Tuning the lattice parameter b of AuSn8Sb (C222) by varying the pressure

For AuSn8Sb (C222), find the pressure that gives a lattice parameter b of 12.354 Å, within 0.030 Å. Method PBE, program VASP 6.6.1. Settings other than 0, 2, 4 and 8 GPa cannot be run.

Run 1, at 4 GPa, gives 12.177 Å.

The value is too low. Since pressure usually shortens the lattice parameters, the next setting is 2 GPa, which gives 12.354 Å.

This lies within tolerance. No further runs are needed.